The question: which of 11 crystals of space group Cmc2_1 has a lattice thermal conductivity at 300 K of 14.03 W/(m K), within 1.00 W/(m K)? We calculate the lattice thermal conductivity at 300 K with PBEsol in the unnamed plane-wave code, one candidate at a time.

We start from the known mean atomic mass of each candidate:

```
candidate  mean atomic mass (u)
Ag2SiTe3                 104.44
TaZn2N3                   58.96
Mg2CdSeS2                 50.69
Mg2AsN3                   27.59
Mg2PN3                    20.27
MgZn2S3                   41.87
Mg2SbN3                   35.40
VZn2N3                    37.29
MgZn2Te3                  89.64
Zn2PN3                    33.96
MgZn2O3                   33.84
```

The choice is guided by earlier results for crystals of space group Cmc2_1, in which those with a higher mean atomic mass mostly have a lower lattice thermal conductivity at 300 K. The first candidate, Mg2CdSeS2, comes out at 5.86 W/(m K). Too low, so we move to a lower mean atomic mass and try MgZn2O3 (33.84 u), which gives 24.99 W/(m K). The last two results, joined by a straight line, suggest a mean atomic mass of about 43.49 u. Nearest among the rest is MgZn2S3 with 41.87 u, and it comes out at 13.83 W/(m K). That matches 14.03 W/(m K) within the tolerance, so this crystal is our answer.